# Setting share of N replaced by C for a target lattice parameter b in ZrHf3N4 (Pmmm)

The question is at which share of N replaced by C the lattice parameter b of ZrHf3N4 (Pmmm) reaches 4.546 Å, within 0.001 Å. Calculations with r2SCAN in VASP answer it. The permitted settings are 0, 6.25, 12.5 and 25 %. Runs at other settings are not possible.

Starting at 0 % gives a value of 4.532 Å. The first setting tried was the outermost one available. The value it produced was too low. Only one direction is left open. The next run uses 12.5 % and returns 4.546 Å. This is close enough to the target. No further runs are needed.